**Screening crystals that contain potassium by elastic constant C13**

The task is to find, among 10 crystals that contain potassium, the one with an elastic constant C13 of 8.54 GPa within 0.70 GPa. Calculations with PET-MAD-S 1.6 in UPET 0.3.1 treat the candidates one by one. For each candidate, the volume per atom is already known from earlier calculations:

| candidate | structure | volume per atom (Å³) |
|---|---|---|
| K4ZnAs2 | R-3m | 36.215 |
| KLiPbN2 | P-4m2 | 18.681 |
| KAsTe2 | P4/mbm | 34.245 |
| KGaF4 | I-4m2 | 15.697 |
| K2CuBiF6 | P4/mmm | 17.865 |
| K2Mg2SbP | P3m1 | 34.829 |
| K2PbBr6 | P4/mnc | 34.071 |
| KSnPBr2 | P-6m2 | 31.773 |
| K4HgAs2 | R-3m | 38.111 |
| K2Na2PBr | P4mm | 30.799 |

Among crystals that contain potassium, a larger volume per atom mostly goes with a lower elastic constant C13, according to earlier results. The search uses this to choose candidates.

KLiPbN2 comes first and gives 25.60 GPa. The result exceeds the target. The search moves to a larger volume per atom and takes K4HgAs2 (38.111 Å³), which gives 7.97 GPa. With this match, the search concludes after two runs.